The task is to set the pressure so that the maximum zone-centre phonon frequency without LO shift of GaAl3N4 (P-4m2) is 888.8 cm⁻¹, give or take 4.0 cm⁻¹. We use PBEsol calculations in VASP. Only the following settings are possible for the runs: 0, 5, 10, 15 and 20 GPa.

We start at 0 GPa. The result is 811.1 cm⁻¹. The search started at one end of the range, and the result was too low. That leaves only the settings on one side. I chose 10 GPa for the next run. The result was 853.5 cm⁻¹. Fitting a straight line to the last two runs, we expect the target at about 18.3 GPa. We run at 20 GPa, as close as we can get. The result is 889.6 cm⁻¹. This is within the tolerance of the target, so the search ends.